A search over share of Zn replaced by Cd for a chosen volume per atom of ZnSe (P6_222)

For ZnSe (P6_222), the question was at which share of Zn replaced by Cd its volume per atom would equal 25.79 Å³, to within 0.20 Å³. Runs with HSE06 in the unnamed code were made to answer it. Runs were possible at 0, 33.3, 66.7, 83.3 and 100 % and at no intermediate or further settings.

The first run, at 0 %, gave 20.87 Å³. Since the first run was at the limit of the range and gave too low a value, every remaining candidate lay on one side of it. The following run used 33.3 % and returned 22.38 Å³. The change had been in the right direction but too small, so 66.7 % was tried next and gave 23.97 Å³. The last step had gone the right way but not far enough, so the next run was made further on, at 83.3 %. It gave 24.82 Å³. That step moved towards the target without reaching it, and a run further on, at 100 %, gave 25.69 Å³. This was within the tolerance, and the search ended there.